# Strain along [010] under uniaxial stress and the uniaxial stress of W7Mo (C2/m)

For W7Mo (C2/m), we look for the strain along [010] under uniaxial stress at which the uniaxial stress equals −4.649 GPa within a tolerance of 0.600 GPa. The answer is found by running PBE calculations in GPAW at several settings. Calculations in this data set can be run only at -1.6, -0.8, +0.8 and +1.6 %, and no intermediate settings are available.

The initial run is made at +0.8 % and gives 2.821 GPa.

The value so far was too high, and since more stretching needs more tensile stress, the search moved to −1.6 %, which gave −6.035 GPa.

Because the values at −1.6 % and +0.8 % lie on either side of the target, the next point is chosen at −0.8 %, between them. It gives −2.941 GPa.

Between the neighbouring settings −1.6 % and −0.8 % the result passes the target of −4.649 GPa, but neither of them lands within the tolerance, and no setting satisfies the search. The nearest result belongs to −1.6 %, with −6.035 GPa. Interpolating linearly between the two gives an estimate of about −1.24 %.